# Finding the strain along [11-20] under uniaxial stress that gives HfNb5N6 (P-6m2) the wanted volume per atom

At what strain along [11-20] under uniaxial stress does the volume per atom of HfNb5N6 (P-6m2) come to 10.956 Å³, within 0.009 Å³? This is settled by calculations with MACE using MACE-MPA-0. It should be kept in mind that the available settings are limited to -1.2, 0, +1.2 and +2.4 %.

Starting at +2.4 %, one obtains 11.081 Å³.

The result so far was too high, and since stretching a crystal usually gives it more volume, the next run used 0 %, which gave 10.959 Å³. Since this meets the target of 10.956 Å³ within the tolerance, the search ended here, having required two runs in all.